Task: search 11 crystals that contain oxygen for a shear modulus of 99.5 GPa within 3.0 GPa, running SevenNet-0+D3(BJ) in SevenNet for one candidate at a time.

Start from formation energy, known for each candidate from earlier calculations.

```
candidate             formation energy (eV/atom)
Ba2Sr4SnPbO2 (P-4m2)                       -1.56
ScAlGa2O6 (R3)                             -2.65
NaTaO2 (P6_3/mmc)                          -2.32
BaSrHf2O6 (Cmmm)                           -3.50
ZnSn7O8 (Cm)                               -1.36
Sr2ZrTiO6 (Amm2)                           -3.27
Ge3CO8 (C2)                                -1.50
SiGeSn2O8 (I-4)                            -1.93
YIn2Cu3O6 (C2/m)                           -1.56
Mg2TiSiO6 (R3)                             -2.92
YAgSO (Pmm2)                               -1.67
```

Earlier results for crystals that contain oxygen show that a higher formation energy mostly goes with a lower shear modulus. This guides the choice.

Calculating ZnSn7O8 first yields a shear modulus of 15.3 GPa.

Since the value is too low, BaSrHf2O6 follows, its formation energy being lower at -3.50 eV/atom. It yields 99.0 GPa.

This is the one looked for. It agrees with 99.5 GPa within the tolerance.